How we set the volume per atom of Sc4AlGaN6 (P4/nmm) by changing the biaxial strain in the (100) plane

The question was at which biaxial strain in the (100) plane the volume per atom of Sc4AlGaN6 (P4/nmm) would reach 10.36 Å³, within 0.03 Å³, and we answered it with PET-OMAD-S calculations in UPET 0.3.1. Only the settings -1.5, -0.75, 0, +0.75 and +1.5 % are admissible for the calculations.

Our first try was at 0 %, which came out at 10.49 Å³.

Since stretching a crystal usually gives it more volume, and our value was too high, we went to −1.5 % next. It came out at 10.25 Å³.

We drew a straight line through the last two points, which hit the target near −0.81 %. We ran at −0.75 %, the closest setting we had, and got 10.37 Å³.

This result was close enough to the target of 10.36 Å³, and the search ended after three runs.